### Tuning the mean nearest-neighbour distance of Ti5Te4 (I4/m) by pressure

We determine the pressure for which the mean nearest-neighbour distance of Ti5Te4 (I4/m) comes to 2.754 Å, within 0.001 Å, by a sequence of calculations with PET-OMAD-S in UPET 0.3.1. At settings other than 0, 0.5, 1 and 1.5 GPa, no runs could be done.

The first run, at 0.5 GPa, gives 2.763 Å. The current result is too high, and pressure usually brings the atoms closer together. This fixes the side on which the next setting is chosen. At 1.5 GPa the calculation gives 2.754 Å. Since this value satisfies the tolerance, the search terminates after two runs.